# Searching crystals that contain iodine for a chosen elastic constant C33

Among 14 crystals that contain iodine, we want one with an elastic constant C33 of 50 GPa, give or take 3 GPa. The calculations use PET-OMat-S in UPET 0.3.1 and treat one candidate per run.

Earlier calculations give the formation energy of each candidate, listed in the table below.

```
candidate,formation energy (eV/atom)
AgAuI2 (R3m),-0.21
NaLaSbI (P4/mmm),-1.16
Mn2PI (P-6m2),-0.07
MnNiPI (P3m1),-0.11
Ni2AsI (P-6m2),-0.02
NaLaAsI (P4/mmm),-1.26
Fe2PI (P-6m2),0.06
Cu2IBr (R3m),-0.29
Nb2Se8I (I422),-0.56
MgCuPI (P4/mmm),-0.06
La2Ir2I (P6_3/mmc),-1.05
Ni8PI (P-4),0.09
Ca2SbI (P3m1),-1.27
CrCuAsI (R3m),0.09
```

Among crystals that contain iodine, a higher formation energy has mostly gone with a higher elastic constant C33 in earlier results, and the search uses this to choose the next candidate.

1. For the first candidate, CrCuAsI, the calculation gives 71 GPa.
2. Since the value is too high, we pick Cu2IBr, whose formation energy is lower at -0.29 eV/atom. The calculation gives 65 GPa.
3. Drawing a straight line through the last two results, we expect the target near a formation energy of -1.24 eV/atom. The closest remaining candidate is NaLaAsI at -1.26 eV/atom, which gives 64 GPa.
4. That is too high, so the next candidate has a lower formation energy: Ca2SbI, with -1.27 eV/atom. It gives 48 GPa.

This crystal therefore meets the target of 50 GPa, and the search is complete after four runs.